# Picking out one of the crystals of space group P2/m with a given mean nearest-neighbour distance

Here there are 12 crystals of space group P2/m, and the goal is the one whose mean nearest-neighbour distance comes to 2.29 Å, within 0.04 Å. Each candidate is calculated separately with PBEsol, using VASP.

Each candidate's mean atomic mass is already available, as listed here:

| candidate | mean atomic mass (u) |
|---|---|
| MgBe5B4O12 | 13.85 |
| MgCuHBr2 | 49.73 |
| Cd8SeS7 | 75.17 |
| Al2NiCu | 44.05 |
| SrCaCd4Bi4 | 141.33 |
| InAgAu2Sn4 | 136.43 |
| YSc2Al3N6 | 28.65 |
| Co2CuPdO4 | 43.98 |
| RbY2AgF8 | 43.59 |
| Bi4P4TeS5 | 89.12 |
| Ag3AuSn4 | 124.43 |
| CuAu3Si4 | 95.85 |

Among earlier results for crystals of space group P2/m, those with a higher mean atomic mass mostly have a larger mean nearest-neighbour distance, so that is what guides the choice here. Our first pick is Al2NiCu. It comes out at 2.53 Å. The result is too high, so a crystal with a lower mean atomic mass comes next: YSc2Al3N6, with a mean atomic mass of 28.65 u. It gives 2.06 Å. Drawing a straight line through the last two points, the target should sit near a mean atomic mass of 36.19 u. The closest remaining candidate is RbY2AgF8, at 43.59 u, which gives 2.27 Å. With that result, close to 2.29 Å, this crystal is the one the search was looking for.